Which of 9 crystals of the WC type has an elastic constant C12 of 153 GPa, within 10 GPa? We calculate the elastic constant C12 one candidate at a time with MACE-MPA-0 in MACE 0.3.16. Here is the mean nearest-neighbour distance of each candidate, taken from earlier calculations.

| candidate | mean nearest-neighbour distance (Å) |
|---|---|
| ErLu | 3.429 |
| WC | 2.192 |
| TmSc | 3.327 |
| CrC | 2.029 |
| CuRh | 2.648 |
| MoC | 2.193 |
| CoPt | 2.654 |
| NbN | 2.234 |
| TiCu | 2.703 |

Among crystals of the WC type, mean nearest-neighbour distance and elastic constant C12 mostly move in opposite directions: a larger mean nearest-neighbour distance tends to mean a lower elastic constant C12. This guides our choice. The first candidate is MoC. Its elastic constant C12 comes out as 226 GPa. Too high. Next is CoPt, whose mean nearest-neighbour distance is larger, at 2.654 Å. The result is 191 GPa. This is too high, so we pick a crystal with a larger mean nearest-neighbour distance: TiCu, at 2.703 Å. It gives 154 GPa. That is the crystal we were after. The search ends.